We look for the biaxial strain in the (110) plane that gives CdCu2SiTe4 (I-42m) an in-plane stress of 1.87 GPa, within 0.20 GPa. Each run is a PET-OMat-S calculation in UPET 0.3.1. Runs were possible at a fixed set of settings only. These were -2.4, -1.2, +1.2 and +2.4 %.

The search begins at +1.2 %, with a result of 1.00 GPa. It is known that more stretching needs more tensile stress. With the value too low, the search turns to +2.4 %. The result there is 1.98 GPa. That meets the target of 1.87 GPa, so the search is over. Between the runs, interpolation places the exact target of 1.87 GPa at around +2.27 %.